The shear strain between [010] and [100] at which Ti6CN5 (P2/m) reaches a chosen mean nearest-neighbour distance

The task is to find the shear strain between [010] and [100] at which the mean nearest-neighbour distance of Ti6CN5 (P2/m) reaches 2.0932 Å, within 0.0008 Å. We answer it with PBEsol calculations in VASP 6.6.1. Here the available settings are 0, +1.12, +2.25 and +3.38 %, and results exist for no others.

A first calculation at +3.38 % yields 2.0867 Å. We started at one end of the available settings, and the value there is too low. Only the settings on the opposite side can help, so the next run uses +1.12 % and yields 2.0986 Å.

A linear estimate based on the last two runs gives about +2.1 %. The nearest possible setting, +2.25 %, yields 2.0933 Å. With this result inside the tolerance, the search is finished.